This exercise finds the share of Al replaced by Ga giving ScAl2InN4 (Imma) a lattice parameter b of 6.19 Å, within 0.01 Å. All runs are PBEsol calculations in VASP 6.6.1. The calculations can be set up for the following settings and no others: 0, 25, 50, 75 and 100 %.

Starting at 75 % gives 6.25 Å. Since the value is too high and the direction is unknown, we try 100 %. This gives 6.27 Å. The result moved away from the target, so we switch to 25 % on the other side and get 6.19 Å. The value is close enough to the target, so the search ends after three runs.